The problem is to find the biaxial strain in the (10-10) plane at which the in-plane stress of Y2GaInO6 (P-6m2) reaches -1.8 GPa, within 0.2 GPa. Calculations with PBEsol in VASP 6.6.1 are used to answer it. Runs may be carried out at -1, -0.5, +0.5 and +1 %, and at no other settings.

Starting at -0.5 %, we obtain -1.2 GPa. We know from physics that more stretching needs more tensile stress. With the present value too high, the appropriate next setting is -1 %, and the calculation there gives -2.3 GPa. No available setting meets the target of -1.8 GPa. It lies between the results for the neighbouring settings -1 % and -0.5 %, but both fall outside the tolerance. The nearest result is that for -1 %, namely -2.3 GPa, and linear interpolation places the target at about -0.77 %.